### Finding a target electron affinity among films with (10-10) faces

The search covers 12 films with (10-10) faces and looks for an electron affinity of 2.695 eV ± 0.070 eV. Each candidate gets its own r2SCAN calculation in VASP. All structures were relaxed with PBE before these calculations.

Earlier calculations give the band gap of each candidate:

| candidate | crystal structure | film | band gap (eV) |
|---|---|---|---|
| Zn2SeS(10-10) | P6_3mc | 10.3 Å | 1.84 |
| AlGa2In3N6(10-10) | P31m | 10.1 Å | 1.11 |
| InN(10-10) | wurtzite | 12.4 Å | 0.35 |
| AlN(10-10) | wurtzite | 13.5 Å | 3.16 |
| Al2GaB3P3N3(10-10) | P31m | 9.6 Å | 1.89 |
| SiGe3(10-10) | P6_3mc | 13.9 Å, H-capped | 0.86 |
| MgTe(10-10) | wurtzite | 4.0 Å | 3.43 |
| Zn4TeS3(10-10) | – | 13 Å, Te at the surface | 1.16 |
| TiTl2As2S6(10-10) | P-3 | 17.2 Å | 1.30 |
| GaN(10-10) | wurtzite | 5.6 Å | 2.15 |
| BP(10-10) | wurtzite | 11.1 Å | 0.76 |
| CdSe(10-10) | wurtzite | 3.8 Å | 2.09 |

Earlier results for films with (10-10) faces show a trend: as the band gap grows, the electron affinity mostly falls. This trend steers the choice of the next candidate.

The first candidate is Zn2SeS(10-10), with an electron affinity of 4.011 eV. The value is too high. Next comes MgTe(10-10), with a larger band gap of 3.43 eV, and it gives 2.643 eV. This crystal meets the target of 2.695 eV. The search ends after two runs.